Searching among crystals of space group Pm that contain selenium for a chosen minimum direct gap

The task is to pick, from 14 crystals of space group Pm that contain selenium, a crystal with a minimum direct gap of 1.16 eV within 0.10 eV. We calculate the minimum direct gap with HSE06@PBE in GPAW 26.7.0, one candidate at a time. All structures were first relaxed with PBEsol and then used as they were. Below we list the mean atomic mass of all candidates, which is already known.

\begin{tabular}{lr}
\hline
candidate & mean atomic mass (u) \\
\hline
ZnCd3Se4 & 90 \\
Cd2SeSO6 & 43 \\
Na2Sb2TeSe3 & 82 \\
Pb2SeSO6 & 62 \\
Mg4Te3Se & 70 \\
Zn3CdTe2Se2 & 90 \\
ZnCd3Te2Se2 & 102 \\
ZnBe3SeO3 & 27 \\
MgZn7Se8 & 70 \\
Zn6Cd2TeSeS6 & 64 \\
La8Se3S3N4 & 83 \\
MgCd3Te2Se2 & 97 \\
Ge6Te2Se3S & 80 \\
Mg4Se3S & 46 \\
\hline
\end{tabular}

Since earlier results for crystals of space group Pm that contain selenium show that a higher mean atomic mass mostly goes with a smaller minimum direct gap, this trend serves as a guide in the search.

The search opens with Mg4Se3S, whose minimum direct gap is 3.73 eV. Being above the target, this points to a higher mean atomic mass, so we try ZnCd3Se4 at 90 u. It yields 1.57 eV. Joining the two most recent results by a straight line, the target should lie at a mean atomic mass of roughly 98 u. We therefore try MgCd3Te2Se2 (97 u) and obtain 1.23 eV. It matches the target of 1.16 eV, and the search stops with this crystal.